## CoGe2 (Cmce) and pressure: a step-by-step search for a wanted volume per atom

Our question is at what pressure the volume per atom of CoGe2 (Cmce) reaches 14.08 Å³, allowing a tolerance of 0.04 Å³. To answer it, we run calculations with PBEsol in the unnamed code. Only -2, 0, 0.3, 1.5, 3, 5, 7.5 and 10 GPa are available as settings for the runs, and any answer must be chosen from among them.

Our first calculation, at 7.5 GPa, yields 13.38 Å³.

Because the current value is too low, we need to push it the other way. Here a basic physical fact helps: pressure lowers the volume per atom. Following it, we choose 3 GPa and obtain 13.74 Å³.

The last two runs define a straight line that crosses the target at around -1.25 GPa. At -2 GPa, the closest setting to that, the result is 14.21 Å³.

If we draw a straight line through the two most recent results, it meets the target near -0.62 GPa. We therefore run at 0 GPa, the closest available setting, and get 14.01 Å³.

The search stops at this point because the target 14.08 Å³ falls between the results of the neighbouring settings -2 GPa and 0 GPa, and both lie outside the tolerance. The closer one is 0 GPa, giving 14.01 Å³. Interpolating along a straight line between the two results places the target at about -0.70 GPa.